This entry searches 11 crystals of three elements for a heat capacity at 300 K of 16.5 J/(K·mol of atoms), allowing a deviation of 0.3 J/(K·mol of atoms). Each candidate is calculated separately with PBEsol in VASP.

Listed below is the mean nearest-neighbour distance of each candidate, as found in earlier calculations.

```
candidate              mean nearest-neighbour distance (Å)
LaCu2Si2 (Fmmm)                                      2.551
Mg2AgRh (Heusler)                                    2.743
TiZnCu2 (Heusler)                                    2.559
LiMgAs (half-Heusler)                                2.664
B4P3N (Cm)                                           1.780
YRu2P2 (I4/mmm)                                      2.478
PdPt2Te6 (R-3)                                       2.692
Sc3InO (Pm-3m)                                       2.381
LuHf2B6 (R-3m)                                       2.049
CaRu2P2 (I4/mmm)                                     2.479
NaYS2 (R-3m)                                         2.765
```

Among crystals of three elements, a larger mean nearest-neighbour distance has generally gone together with a higher heat capacity at 300 K in earlier results, and the search makes use of this. PdPt2Te6 is calculated first and gives 24.8 J/(K·mol of atoms). This is too high, so a crystal with a smaller mean nearest-neighbour distance is taken next: LuHf2B6, whose mean nearest-neighbour distance is 2.049 Å. It gives 16.6 J/(K·mol of atoms). The search thus ends with this crystal, whose value matches the target of 16.5 J/(K·mol of atoms) within the tolerance.